### Selection among crystals of two elements by mean nearest-neighbour distance

The aim is to identify which of 11 crystals of two elements has a mean nearest-neighbour distance of 2.40 Å, within 0.04 Å. The mean nearest-neighbour distance is calculated for one candidate at a time, using PBEsol in Quantum ESPRESSO 7.5.

The following table lists the candidates and their known mean atomic mass.

```
candidate,mean atomic mass (u)
TiIr3 (Cu3Au type),156
MoN (WC type),55
NaSn2 (Fd-3m),87
Ba2Si (Pnma),101
Al3Ag (P-6m2),47
Ta2Rh (I4/mcm),155
Li4Pt (Im-3m),45
BaSe2 (C2/c),98
Ge11Sn (P3m1),76
Al2Ru (CdI2 type),52
SiC (wurtzite),20
```

Previous calculations on crystals of two elements show a tendency for the mean nearest-neighbour distance to be larger when the mean atomic mass is higher. This tendency informs the choice of the next candidate.

Ba2Si is taken as the first candidate. The calculated mean nearest-neighbour distance is 3.27 Å. The target has been exceeded, which calls for a lower mean atomic mass. The next candidate is SiC, with 20 u, and the result is 1.88 Å. A straight line through the last two results places the target at a mean atomic mass of about 50 u. Of the remaining candidates, Al2Ru comes closest, at 52 u, and gives 2.54 Å. Fitting a straight line to the last two points gives a mean atomic mass of roughly 45 u for the target. Among the candidates left, Li4Pt, with 45 u, is closest. Its result is 2.50 Å. The search ends without a match. Based on the results so far and the rule that guided the search, the wanted crystal should have a mean atomic mass between 20 u and 45 u, but none of the remaining candidates falls in that interval. After four runs, the closest result was that of Li4Pt, at 2.50 Å.